The share of P replaced by Sb at which the mean nearest-neighbour distance of In2AsP (R3m) comes to 2.56 Å, within 0.01 Å, is sought. Calculations were performed with PET-OMAD-S in UPET. No settings other than 0, 25, 50, 75 and 100 % were considered in the calculations.

The value obtained in the first run, at 100 %, is 2.69 Å. A value that was too high was obtained in the first run, which used one of the two extreme settings. The remaining candidates all lay on one side, and 75 % was taken next. The result was 2.65 Å. A linear estimate through the last two results gives about 19 %. The closest available setting, 25 %, is used next and yields 2.60 Å. The direction of the last step was correct, but the step was too small. A run at 0 %, further in the same direction, gives 2.57 Å. The target 2.56 Å is thereby reached within the tolerance, and no further runs were made.